Target: a band gap of 1.69 eV for Al2Ga3InN6 (Cm), within 0.01 eV. Variable: strain along [100] under uniaxial stress. Method: PBEsol in VASP 6.6.1. The settings at which a run can be performed are -2, -1, 0, +1 and +2 %, and no intermediate values are available.

Run 1 is made at -1 %. Result: 1.82 eV.

This is above the target. One run does not show which direction lowers the value, so a second run is made at +1 %. It gives 1.69 eV.

The result matches 1.69 eV within the tolerance. The search ends here.